The question was at which strain along [11-20] under uniaxial stress the volume per atom of C (R-3m) would reach 8.64 Å³, within 0.01 Å³. Calculations with LDA in SIESTA 5.4.2 were used to answer it. Calculations could be performed at -1, -0.5, 0, +0.5 and +1 %, and at these settings alone.

The search began at +1 %, where the value came out at 8.73 Å³.

The value obtained so far was too high. Since stretching a crystal usually gives it more volume, the next run used +0.5 %, which gave 8.68 Å³.

A linear estimate from the last two runs placed the target near +0.10 %. The run was made at the nearest available setting, 0 %, and gave 8.64 Å³.

With this value inside the tolerance, the search was complete after three runs.